Runs with PBE+D3(BJ) in VASP 6.6.1 were used to locate the number of layers at which the minimum direct gap of GaSe (P-6m2) equals 1.11 eV to within 0.05 eV. Only 1, 2, 3 and 4 layers are available as settings for the runs.

The first run, at 2 layers, gives 1.52 eV. Too high, and one result says nothing about the direction. The next run, at 3 layers, gives 1.24 eV. The last step helped but did not go far enough. At 4 layers, further in the same direction, the result is 1.10 eV. The value is acceptably close to 1.11 eV, so no further runs are needed.